The question is which of 14 point defects in crystals that contain hafnium has a substitution energy within 0.3 eV of 1.2 eV. LDA calculations in VASP are done for one candidate at a time. Values of the change in volume per atom from earlier calculations are available for the candidates and are summarised below.

\begin{tabular}{lrrr}
\hline
candidate & crystal structure & defect & change in volume (\%) \\
\hline
ZrHfS4 & P-3m1 & Al-doped, cell of 24 atoms & -2.46 \\
ZrHfN2 & P-6m2 & F-doped, cell of 36 atoms & 0.69 \\
HfN & rock salt & Mo-doped, cell of 32 atoms & -0.75 \\
ZrHf2Al & Pmm2 & Sc-doped, cell of 32 atoms & 0.16 \\
Hf3CN2 & P-3m1 & B-doped, cell of 24 atoms & 0.96 \\
Hf2InC & P6\_3/mmc & O-doped, cell of 32 atoms & -0.84 \\
HfNbN2 & P-3m1 & Bi-doped, cell of 32 atoms & 3.05 \\
ZrHf2TiSi8 & Pm & As-doped, cell of 24 atoms & 0.60 \\
HfWN & P31m & P-doped, cell of 27 atoms & 3.65 \\
Zr3HfO8 & Pmm2 & N-doped, cell of 24 atoms & 0.61 \\
HfC & rock salt & Zr-doped, cell of 32 atoms & 0.29 \\
HfTiC2 & R-3m & Ag-doped, cell of 28 atoms & 1.06 \\
CaHf2O5 & Cmcm & N-doped, cell of 32 atoms & 0.63 \\
HfSeS & P3m1 & Bi-doped, +1.5\% biaxial strain in the (0001) plane, cell of 27 atoms & 0.90 \\
\hline
\end{tabular}

Among point defects in crystals that contain hafnium, a larger change in volume per atom has mostly gone together with a higher substitution energy in earlier results, and the choice was made accordingly.

Starting with As-doped ZrHf2TiSi8, the calculated substitution energy is 0.4 eV.

The result is too low, so a crystal with a larger change in volume per atom is chosen next: B-doped Hf3CN2, with 0.96 %. It gives 1.1 eV.

With this result the search is complete: this crystal is the one required.